# Searching among crystals that contain niobium for a given bulk modulus

We have 15 crystals that contain niobium and want one with a bulk modulus of 190.2 GPa, allowing 7.0 GPa. Calculations with PET-OMAD-S in UPET 0.3.1 are made for one candidate at a time.

Below is the formation energy of each candidate, taken from earlier calculations.

| candidate | structure | formation energy (eV/atom) |
|---|---|---|
| TiNbGe2 | Cmmm | −0.420 |
| Nb2WMoSi8 | Cmm2 | −0.540 |
| NbPt | R-3m | −0.347 |
| Hf4NbC3N2 | Imm2 | −1.358 |
| TiNbSi2 | Cmmm | −0.498 |
| TaNb2WP4 | R3m | −0.449 |
| NbW3Si4 | Pmm2 | −0.216 |
| Nb4CN3 | R-3m | −1.078 |
| TaNbBi2 | Imm2 | 0.364 |
| HfNb3C4 | P-43m | −0.053 |
| HfNbC2 | P4/nmm | −0.841 |
| HfNbV2N4 | P-6m2 | −1.373 |
| Ta5NbRu6 | C2/m | −0.289 |
| Nb2SiN | P4/mmm | −0.308 |
| Hf5Ti5Nb2 | Pc | 0.072 |

A useful guide comes from earlier results for crystals that contain niobium. Those with a higher formation energy mostly have a lower bulk modulus, so we pick candidates with this in mind. We begin with Hf4NbC3N2, for which the calculation gives 249.2 GPa. This is too high, so we turn to a crystal with a higher formation energy: HfNbC2, whose formation energy is −0.841 eV/atom. It gives 252.4 GPa. The result for HfNbC2 moved away from the target, against the rule of thumb, so the formation energy is not all that counts. We continue the search. Since we are above the target, we choose a crystal with a higher formation energy. Nb2SiN, at −0.308 eV/atom, gives 198.7 GPa. By a straight-line estimate, we want a formation energy of about −0.224 eV/atom. The remaining candidate closest to this is NbW3Si4, at −0.216 eV/atom, and it gives 194.7 GPa. This crystal meets the requirement, which completes the search.